# Search over pressure for a target mean nearest-neighbour distance of YNbCoAu (Amm2)

The question addressed is at which pressure the mean nearest-neighbour distance of YNbCoAu (Amm2) reaches 2.6034 Å, within 0.0002 Å. This is answered by MACE-MPA-0 calculations in MACE 0.3.16. Only the settings 0, 3, 6 and 12 GPa are available for the runs.

A first run was made at 0 GPa, giving 2.6168 Å. The value obtained so far is too high. Since pressure usually brings the atoms closer together, the next run is made with 3 GPa, which gives 2.6100 Å.

A linear estimate from the last two runs places the target near 5.9 GPa. The closest available setting is 6 GPa, where 2.6033 Å was obtained. This agrees with the target of 2.6034 Å within the tolerance. The search is therefore completed, after three runs.